At which biaxial strain in the (001) plane does the longitudinal speed of sound of Si (diamond) reach 8.614 km/s, to within 0.010 km/s? Calculations with PBEsol in Quantum ESPRESSO can answer that. The calculations can only be run at a fixed set of settings: -1, 0, +1 and +2 %.

The first run, at 0 %, gives 8.696 km/s. This lies above the target. A second run at +2 % is needed to find the direction, and it gives 8.525 km/s. A straight line through the last two runs reaches the target at about +1.0 %. The nearest available setting is +1 %, which gives 8.615 km/s. That meets the target within the tolerance, so no further runs are needed.